We have 11 bismuth-doped crystals. We want one with a change in volume per atom of 5.635 %, give or take 0.100 %. Each candidate is calculated in turn with r2SCAN in VASP.

The following table lists the distance to the site's neighbours of the candidates. All values come from earlier calculations.

```
candidate     crystal structure                      defect  mean distance to neighbours (Å)
Hf2TiNbN4                  P2/m  Bi-doped, cell of 32 atoms                           2.3334
Si3Sn                     P-4m2  Bi-doped, cell of 32 atoms                           2.6736
Ge3N4                    P6_3/m  Bi-doped, cell of 28 atoms                           2.1433
Ti3NbO8                    Pmm2  Bi-doped, cell of 24 atoms                           2.2534
Ti2Si3Ge                     P2  Bi-doped, cell of 36 atoms                           2.8239
ZrGeO4                   I4_1/a  Bi-doped, cell of 24 atoms                           2.0969
Si2GeC                     P3m1  Bi-doped, cell of 36 atoms                           2.5341
SnSiO4                     P2_1  Bi-doped, cell of 24 atoms                           2.2089
Cd3Hg2Te3Se2                R3m  Bi-doped, cell of 30 atoms                           2.8335
In                          bcc  Bi-doped, cell of 32 atoms                           3.2998
B5Sb2AsP2                   R3m  Bi-doped, cell of 30 atoms                           2.2722
```

Earlier results on bismuth-doped crystals help here. Where the distance to the site's neighbours is larger, the change in volume per atom is mostly smaller. The next candidate is chosen on this basis. The search begins with Bi-doped In, which gives 1.048 %. We are below the target. We pick a crystal with a smaller distance to the site's neighbours. That is Bi-doped B5Sb2AsP2, with 2.2722 Å, and it gives 0.899 %. This goes against the rule of thumb: Bi-doped B5Sb2AsP2 lies further from the target. The distance to the site's neighbours alone does not decide the outcome. We go on. We are below the target. We pick a crystal with a smaller distance to the site's neighbours. That is Bi-doped ZrGeO4, with 2.0969 Å, and it gives 5.612 %. That crystal meets the target of 5.635 %. The search ends after three runs.